For BiClO (P4/nmm), the lattice parameter c depends on pressure. The aim is a value of 6.880 Å, within 0.010 Å. The calculations are done with LDA in GPAW. The settings at which a calculation may be performed are restricted to 0, 2, 4 and 6 GPa.

A first calculation at 0 GPa gives 7.175 Å.

So far the result was too high. It is known that pressure usually shortens the lattice parameters. That pointed to 4 GPa as the next setting. The run gave 6.949 Å.

The last two runs give a straight line. That line hits the target at roughly 5.2 GPa. So the next run is at 6 GPa. It yields 6.880 Å.

The value is close enough to the target. No further runs are needed.